### Finding the biaxial strain in the plane normal to [001] that gives C (graphite) its target volume per atom

This memo tracks a search: for C (graphite), what biaxial strain in the plane normal to [001] brings the volume per atom to 9.8 Å³ within 0.1 Å³? Each run uses PBE+D3(BJ) in the unnamed code. Keep in mind that the calculations can only be done at 0, +1.24, +2.26 and +4.74 %.

Our first run is at 0 %. It comes out at 8.8 Å³. So far the result is too low. We know that stretching a crystal usually gives it more volume, so that points to +1.24 % as the next setting. It gives 9.1 Å³. A linear estimate from the last two points puts the target near +4.1 %, so we run the closest setting, +4.74 %, and get 9.8 Å³. The search ends here, since this is within the tolerance. Total: three runs.